Which of 13 crystals of three elements has a minimum direct gap of 6.70 eV, to within 0.40 eV? Calculations with GLLB-SC in GPAW 26.7.0, one candidate at a time, answer this. Structures were not relaxed in these runs but taken from a prior relaxation with PBEsol.

Below, each candidate is listed with its known mean atomic mass.

```
candidate  structure  mean atomic mass (u)
Al2GaAs3       I-4m2                  58.1
Li8HfO6          R-3                  22.0
ZnCdTe2        I-42d                 108.2
SrCaF4          R-3m                  33.9
SrHfO3        P4/mbm                  62.8
Rb2MoO4         C2/m                  47.3
SrIF          P4/nmm                  77.8
ZnSiN2          R-3m                  30.4
SrMgF4          R-3m                  31.3
K2PdC2         P-3m1                  41.7
AgHF2           R-3m                  36.7
MgCdTe2        P-4m2                  98.0
GaInO3      P6_3/mmc                  46.5
```

Among crystals of three elements, a higher mean atomic mass has mostly gone with a smaller minimum direct gap in earlier results. We use this to choose the next candidate.

For MgCdTe2, the first candidate, the calculated minimum direct gap is 2.70 eV. The result is too low. Choosing a lower mean atomic mass, we take SrHfO3, whose mean atomic mass is 62.8 u, and get 6.91 eV. This crystal is the one sought, which ends the search after two runs.